# Locating a desired value of effective hole mass among crystals that contain germanium

Among 8 crystals that contain germanium, a crystal with an effective hole mass of 0.383 mₑ, within 0.050 mₑ, was sought by calculating the effective hole mass of one candidate after another with LDA in Quantum ESPRESSO. Before the calculations, the structures were relaxed with rev-vdW-DF2.

The candidates and their band gap, as known from earlier calculations, are set out below.

| candidate | structure | band gap (eV) |
|---|---|---|
| GeSnO2 | Pmc2_1 | 0.67 |
| Ge2BiSbTe5 | P3m1 | 0.37 |
| GePbO2 | P4/nmm | 1.20 |
| Y2Ge2O5 | P-3m1 | 0.59 |
| Y2Ge2Te5 | P-3m1 | 0.84 |
| Ge4TeSe2S | Pm | 0.50 |
| Ge4TeSeS2 | Pm | 0.41 |
| MgGeO2 | P4mm | 1.45 |

For crystals that contain germanium, earlier calculations indicate that the effective hole mass is mostly larger where the band gap is larger. The search made use of this.

1. Starting with Ge2BiSbTe5, the calculation gives an effective hole mass of 0.062 mₑ.
2. As the value is below the target, Y2Ge2O5 is chosen next for its larger band gap of 0.59 eV, and it gives 1.637 mₑ.
3. Drawing a straight line through the last two points suggests a band gap of roughly 0.41 eV, and Ge4TeSeS2, at 0.41 eV, is the closest candidate left. Its value is 0.752 mₑ.

The search ended without a match. Taken together, the results and the rule that guided the search place the sought crystal at a band gap between 0.37 eV and 0.41 eV, yet none of the remaining candidates falls within that interval. The closest value obtained was that of Ge2BiSbTe5, at 0.062 mₑ.